At which biaxial strain in the (010) plane does the volume per atom of Co13Rh3 (Cmm2) reach 11.125 Å³, within 0.030 Å³? You answer this with SevenNet-0 calculations in SevenNet 0.13.0. You can run the calculation only at -2, -1, 0, +1 and +2 %.

At 0 %, the first calculation yields 11.393 Å³. So far the result is too high. We know that stretching a crystal usually gives it more volume. This tells us which side to search, and the next run uses −1 %, which gives 11.263 Å³. The last two runs, joined by a straight line, suggest about −2.1 %. The closest available choice is −2 %, and it yields 11.130 Å³. With this result the search is complete.